The task is to find the biaxial strain in the (0001) plane at which PdTe2 (CdI2 type) has a Fermi velocity of 6.143 ×10⁵ m/s, to within 0.050 ×10⁵ m/s. The answer is sought through PBE+SOC calculations in GPAW 26.7.0. The geometries were taken from an earlier relaxation with PBEsol. The available runs are limited to the settings 0, +1, +2 and +3 %.

A first run at 0 % gives 6.233 ×10⁵ m/s. At the extreme setting used first, the value was too high. This leaves only the settings on one side to be tried. The run at +2 % gives 5.995 ×10⁵ m/s. A linear estimate from the last two results places the target near +0.8 %. The closest setting that can be used is +1 %, which yields 6.111 ×10⁵ m/s. That result lies within the tolerance, and the search is complete.

For reference, the runs are set out below in the order in which they were made.

```
strain (%)  mean Fermi velocity (×10⁵ m/s)
0                                    6.233
2                                    5.995
1                                    6.111
```